## Searching among crystals of four elements for a given minimum optical phonon frequency

The search concerns 14 crystals of four elements. The aim is to find one with a minimum optical phonon frequency of 29.16 cm⁻¹ ± 4.00 cm⁻¹, calculating the candidates one at a time with PBEsol in the unnamed plane-wave code.

Values of the bulk modulus from earlier calculations are given below for all candidates.

```
candidate,structure,bulk modulus (GPa)
Ta2Nb2VN5,P-6m2,346.0
VMo4Si2Ge,I4/mcm,240.5
NbVRuC,P-6m2,262.8
Ti3Ta3Al2C4,P-3m1,197.9
TiMoCN,P4mm,318.5
Mg2Zn2CdTe5,Imm2,42.1
ZrTaNb2N4,P-6m2,324.7
MnCoOsSi,F-43m,272.3
Al3CoNiPt,P4mm,190.4
AuPdSnSb,P3m1,105.3
K2Na2I2O,I4/mmm,17.6
MgCd2HgSe4,I-42m,50.4
Ca2CdSe2F2,P-4m2,60.7
MgAlInO4,R3m,165.7
```

Previous results for crystals of four elements relate the two properties. Those with a higher bulk modulus mostly have a higher minimum optical phonon frequency, and this directs the choice.

1. Starting with NbVRuC, the result is 51.40 cm⁻¹.
2. The value lies above the target. Next comes Ti3Ta3Al2C4, which has a lower bulk modulus, namely 197.9 GPa, and gives 59.21 cm⁻¹.
3. Contrary to the expected tendency, Ti3Ta3Al2C4 lies further from the target than before. The bulk modulus alone does not decide the outcome, and the search goes on. A value above the target calls for a lower bulk modulus. The choice is AuPdSnSb, whose bulk modulus is 105.3 GPa, and its result is 66.23 cm⁻¹.
4. The rule of thumb fails for AuPdSnSb, whose result moved away from the target. The bulk modulus is therefore only a partial guide, and the search continues. A value above the target calls for a lower bulk modulus. The choice is K2Na2I2O, whose bulk modulus is 17.6 GPa, and its result is 15.51 cm⁻¹.
5. By a linear estimate from the last two results, the target corresponds to a bulk modulus near 41.2 GPa. Mg2Zn2CdTe5, with 42.1 GPa, is the closest remaining candidate and gives 31.65 cm⁻¹.

This crystal is the one sought, and the search ends.